**Searching films with (10-10) faces that contain silicon for a target work function**

The target is a work function of 3.6 eV, within 0.1 eV, and the candidates are 11 films with (10-10) faces that contain silicon. Calculations with PBE in the unnamed plane-wave code are run for one candidate after another.

The following table gives the mean nearest-neighbour distance of the candidates, as obtained in earlier calculations.

```
candidate	crystal structure	film	mean nearest-neighbour distance (Å)
PdPtSi(10-10)	P-62m	22.4 Å	2.442
Co2NiSi6(10-10)	P-3m1	6.6 Å	2.286
SiGe2Pb3C6(10-10)	P31m	15.6 Å	2.009
Ni3W2Si(10-10)	P6_3/mmc	12.3 Å	2.433
TiCoSi(10-10)	P-62m	10.4 Å	2.412
NbReSi(10-10)	P-62m	11.9 Å	2.525
Zr3VRu3Si2(10-10)	P-62m	5.7 Å	2.589
NiPdSi(10-10)	P-62m	21.3 Å	2.365
Ta3Nb3Si2C4(10-10)	–	8 Å, Si at the surface	2.280
TiReSi(10-10)	P-62m	13.8 Å	2.502
SiSnC2(10-10)	P6_3mc	14.5 Å	1.944
```

The choice of candidates is guided by earlier results for films with (10-10) faces that contain silicon: there, a larger mean nearest-neighbour distance mostly comes with a smaller work function.

The first calculation is for SiGe2Pb3C6(10-10). Its work function comes out as 4.7 eV. To bring the value down, the next candidate should have a larger mean nearest-neighbour distance. The choice is NbReSi(10-10), at 2.525 Å, which gives 4.5 eV. Because the value is too high, the search turns to Zr3VRu3Si2(10-10), which has a larger mean nearest-neighbour distance (2.589 Å). The calculation gives 3.6 eV. The target of 3.6 eV is met by Zr3VRu3Si2(10-10), with a calculated value of 3.6 eV.